Aim: find the biaxial strain in the (0001) plane at which VWMo2Se8 (P-6m2) has a mean nearest-neighbour distance of 2.5185 Å, within 0.0006 Å. The runs use PBE+D3(BJ) in VASP. Worth bearing in mind that runs are limited to 0, +0.5, +1 and +1.5 %.

The first run, at 0 %, gives 2.5173 Å. Because stretching a crystal usually moves its atoms apart, and the current value is too low, +0.5 % is the setting to try next. It gives 2.5205 Å. No setting hits the target. 0 % and +0.5 % are neighbours and 2.5185 Å lies between their results, but neither is within the tolerance. Closest is 0 % at 2.5173 Å. A straight line between the two reaches 2.5185 Å at about +0.19 %.